## Dependence of the lattice parameter c of Sr2MgNb2PbO9 (P-3m1) on pressure

This experiment determines, with PET-OMat-S in UPET, the pressure at which Sr2MgNb2PbO9 (P-3m1) has a lattice parameter c within 0.0100 Å of 6.9692 Å. Calculations can be carried out at the following settings only: 0, 5, 10, 15 and 20 GPa.

The first run is made at 0 GPa and gives 7.0434 Å. The current result is too high. It is known that pressure usually shortens the lattice parameters, so the search moves to 5 GPa, where the value is 6.9637 Å. That lies within the tolerance, and no further runs are needed. By interpolation between the runs, the setting for exactly 6.9692 Å is about 4.65 GPa.